Volume per atom of MnCr4FeS8 (F-43m) as a function of strain along [110] under uniaxial stress

The aim was to find the strain along [110] under uniaxial stress for which the volume per atom of MnCr4FeS8 (F-43m) equals 17.81 Å³ within 0.01 Å³. All runs used SevenNet-0 in SevenNet. Calculations are available only at the following settings: -3, -2, -1 and 0 %.

At -2 %, the calculation gives 17.72 Å³. It is known that stretching a crystal usually gives it more volume. As the value so far was too low, the search moved to 0 %, where the result was 17.90 Å³. The straight line through the last two points meets the target at roughly -1.0 %. We therefore ran -1 %, the nearest available setting, and obtained 17.81 Å³. This lies within the tolerance of the target value, and the search therefore stops here.